At which share of Ge replaced by Sn does the bulk modulus of CaGaGeH (P3m1) reach 48.34 GPa, within 0.40 GPa? This question is answered by calculations with PET-OMAD-S in UPET 0.3.1. Each run must use one of the following settings: 0, 33.3, 66.7 and 100 %.

At 0 %, the calculation yields 53.95 GPa. An initial value above the target, obtained at the limit of the range, left settings on only one side to try. Next was 66.7 %: 48.10 GPa. The result falls within the tolerance, and the search stops after two runs.